We look among 13 silicon-doped crystals for one whose substitution energy is 1.07 eV, to within 0.10 eV. Each candidate is calculated separately with PET-OMAD-S in UPET 0.3.1. Known changes in volume per atom of the candidates, from earlier calculations:

<table>
<tr><th>candidate</th><th>crystal structure</th><th>defect</th><th>change in volume (%)</th></tr>
<tr><td>GaAlP2</td><td>P-4m2</td><td>Si-doped, cell of 32 atoms</td><td>-0.7</td></tr>
<tr><td>Cu2HgGeS4</td><td>Pmn2_1</td><td>Si-doped, cell of 32 atoms</td><td>-0.9</td></tr>
<tr><td>AlGa4InSb6</td><td>P3m1</td><td>Si-doped, cell of 36 atoms</td><td>-0.2</td></tr>
<tr><td>Ti4Co7Ge6</td><td>Im-3m</td><td>Si-doped, cell of 34 atoms</td><td>-0.5</td></tr>
<tr><td>Al2GaInSbAs3</td><td>Pm</td><td>Si-doped, cell of 32 atoms</td><td>-1.7</td></tr>
<tr><td>AlGa2As3</td><td>C222</td><td>Si-doped, cell of 24 atoms</td><td>0.2</td></tr>
<tr><td>Zr2Ir</td><td>I4/mcm</td><td>Si-doped, cell of 24 atoms</td><td>-0.8</td></tr>
<tr><td>GaInSbAs</td><td>R3m</td><td>Si-doped, cell of 28 atoms</td><td>0.1</td></tr>
<tr><td>InMo6As</td><td>Pm-3</td><td>Si-doped, cell of 32 atoms</td><td>-1.5</td></tr>
<tr><td>Zn3Al2Pt3</td><td>Pm</td><td>Si-doped, cell of 32 atoms</td><td>-0.1</td></tr>
<tr><td>YAl2Ge2</td><td>P-3m1</td><td>Si-doped, cell of 30 atoms</td><td>-0.3</td></tr>
<tr><td>AlInAsP</td><td>Pmm2</td><td>Si-doped, cell of 32 atoms</td><td>0.8</td></tr>
<tr><td>Ga4InN5</td><td>R3m</td><td>Si-doped, cell of 30 atoms</td><td>-1.0</td></tr>
</table>

Among silicon-doped crystals, a larger change in volume per atom has mostly gone with a higher substitution energy in earlier results, so the search uses that.

The first crystal calculated is Si-doped YAl2Ge2. Result: 0.12 eV.

Below target. Next is Si-doped AlGa2As3, with a larger change in volume per atom of 0.2 %. Result: 1.42 eV.

Join the last two results with a straight line and the target falls at a change in volume per atom near 0.1 %. We take Si-doped GaInSbAs, with 0.1 %, and get 1.02 eV.

This crystal meets the condition, and the search ends here.